Using PW91 in GPAW 26.7.0, candidates among 9 films that contain arsenic are calculated one by one until one has an ionisation energy within 0.03 eV of 4.88 eV. All structures come from an earlier relaxation with PBE, a different method.

Earlier calculations give the following values of band gap for the candidates.

| candidate | crystal structure | film | band gap (eV) |
|---|---|---|---|
| CdSiAs2(11-20) | – | 8 Å, As at the surface | 0.34 |
| Co2SbAsS2(001) | P2_1 | 17.2 Å | 0.30 |
| AlGaAsN(11-20) | R3m | 7.1 Å | 0.78 |
| Ga5InAs3P3(10-10) | P31m | 6.0 Å | 1.00 |
| Al3Ga2As2P3(100) | Imm2 | 5.9 Å | 0.47 |
| Al4Ga6Sb5As5(11-20) | – | 9 Å, As at the surface | 0.77 |
| GaIn2As2P(100) | Imm2 | 8.4 Å | 0.98 |
| Ga2AsP(110) | Pmc2_1 | 3.4 Å | 2.00 |
| GaInSbAs(11-20) | P3m1 | 6.5 Å | 0.48 |

Among films that contain arsenic, a larger band gap has mostly gone with a higher ionisation energy in earlier results, so the search uses this as a guide.

Starting with Ga5InAs3P3(10-10), the result is 5.53 eV.

That is too high, so a crystal with a smaller band gap comes next: Co2SbAsS2(001), with a band gap of 0.30 eV. It gives 4.86 eV.

Here the crystal meets the target of 4.88 eV, and no further candidates need checking.